Share of Cs replaced by K as a control parameter for the density of Cs2TaCl6 (Fm-3m)

The density of Cs2TaCl6 (Fm-3m) was calculated with VASP 6.6.1 at the PBE level for several values of the share of Cs replaced by K, until a value of 3.154 g/cm³ was reached within 0.030 g/cm³. No runs are possible at settings other than 0, 25, 50, 75 and 100 %.

The first calculation, performed at 0 %, yielded 3.657 g/cm³. The first run sat at the edge of the available settings and exceeded the target. The search therefore moved inward to 25 %, where the result was 3.521 g/cm³.

From a straight line through the two most recent points, the target is expected at about 92 %. The run at 100 %, the nearest available setting, yielded 3.051 g/cm³. Linear estimation from the last two runs gives approximately 84 %. The calculation was therefore performed at 75 %, the nearest setting available, and gave 3.220 g/cm³. No setting was found that meets the tolerance. The results for 75 % and 100 %, two neighbouring settings, lie on either side of 3.154 g/cm³. With 3.220 g/cm³, 75 % comes closest. Interpolating linearly between the two results gives an estimate of about 85 %.